The task is to find the biaxial strain in the (001) plane at which ZnSe (zinc blende) has a strain normal to the plane of -1.68 %, to within 0.30 %. Calculations with Stillinger-Weber, run in LAMMPS 22 Jul 2025, are used for this. The setting can take only the values -3, -1.5, +1.5 and +3 %, and each run uses one of these.

The search starts at +3 %. The result there is -3.04 %. Result so far: too low. Physical basis for the next step: a crystal that is stretched in a plane usually gets thinner across it. Next setting: +1.5 %, giving -1.52 %. The result lies within the tolerance of the target value, and the search stops after two runs. By interpolation between the runs, the exact target of -1.68 % would lie at about +1.66 %.